## Target band gap of Zr2Hf2Se3S5 (single layer) and the biaxial strain in its plane that yields it

This section determines the biaxial strain in its plane that gives Zr2Hf2Se3S5 (single layer) a band gap of 0.79 eV, within 0.03 eV, from PBE calculations in VASP. The available settings are limited to -1.5, 0, +1.5 and +3 %.

A first run at +1.5 % gives a value of 0.95 eV.

The value exceeds the target. To find the direction, we run a second calculation at 0 %, which gives 0.78 eV.

With 0.78 eV at 0 %, the target of 0.79 eV is met.